The pressure needed for a chosen lattice parameter c in InS (Pnnm)

Target: a lattice parameter c of 3.911 Å for InS (Pnnm), with a tolerance of 0.002 Å. We vary the pressure and calculate each case with PBEsol in VASP 6.6.1. The available runs are at 0, 1, 2 and 3 GPa only.

Run one, at 0 GPa: 3.949 Å. The current value is too high, and pressure usually shortens the lattice parameters. So the next run uses 1 GPa. The result is 3.938 Å.

From the last two runs, a straight line gives about 3.5 GPa. Closest available is 3 GPa, which gives 3.910 Å. That is within the tolerance, so the search stops here.